### Finding a target entropy at 298 K among crystals that contain chlorine

This entry follows a search among 14 crystals that contain chlorine for an entropy at 298 K of 46 J/(K·mol of atoms), to within 1 J/(K·mol of atoms). Each candidate was calculated in turn with PET-OMAD-S in UPET 0.3.1. The candidates are listed below together with their mean atomic mass, which was already available.

```
candidate   structure  mean atomic mass (u)
SrCl2        fluorite                 52.84
Li4BrCl3        Pm-3m                 26.75
BeCl2          P3_121                 26.64
Ba2SbCl          R-3m                107.97
Ba2AsCl          R-3m                 96.26
BaClF          P4/nmm                 63.93
Cs2InAgCl6      Fm-3m                 70.12
K2HCl          P4/mmm                 28.66
Ba2PCl           R-3m                 85.27
Cu4I3Cl         P-43m                 83.79
PbClF          P4/nmm                 87.22
BaICl          P4/nmm                 99.89
K4H3Cl          Pm-3m                 24.36
Sr4H4BrCl3       I4mm                 45.06
```

For crystals that contain chlorine, previous calculations suggest a simple rule: where the mean atomic mass is higher, the entropy at 298 K is mostly higher. The next candidate is picked accordingly. A first calculation for Cu4I3Cl yields an entropy at 298 K of 43 J/(K·mol of atoms). Below the target, so the search turns to a higher mean atomic mass. For Ba2AsCl, with a mean atomic mass of 96.26 u, the result is 47 J/(K·mol of atoms). The search is finished: this is the crystal that was sought, found after two runs.